We ask what pressure brings the lattice parameter a of InCuO2 (R-3m) to 3.21 Å, allowing a deviation of 0.01 Å. The answer is sought through calculations with LDA in SIESTA. It should be kept in mind that the available settings are restricted to 0, 1.5, 3 and 6 GPa, and no calculation can be performed between or beyond them.

We begin at 0 GPa, where the calculation gives 3.27 Å.
It is known that pressure usually shortens the lattice parameters. With the current value too high, this fixes the side on which the search must continue, and the run with 1.5 GPa returned 3.26 Å.
The last step went the right way but not far enough, so the next run goes further, to 6 GPa. It gives 3.21 Å.
The result falls within the tolerance of the target, and the search is complete after three runs.